**Finding the strain along [11-20] under uniaxial stress at which GaSe (P6_3mc) reaches a target band gap**

The band gap of GaSe (P6_3mc) is to be brought to 1.38 eV, within 0.01 eV. The required strain along [11-20] under uniaxial stress is found by runs with r2SCAN, done in VASP. The crystal structures were relaxed beforehand with r2SCAN+D3(BJ). This is a different method. The runs are limited to -0.5, 0, +0.5 and +1 %.

The starting point is -0.5 %. There, 1.47 eV is found.

Too high a value was returned by the first run. That run had been made at an extreme setting. For this reason the remaining candidates all lie on one side, and +0.5 % is taken next. The result is 1.38 eV.

The tolerance is met, so no further runs are needed.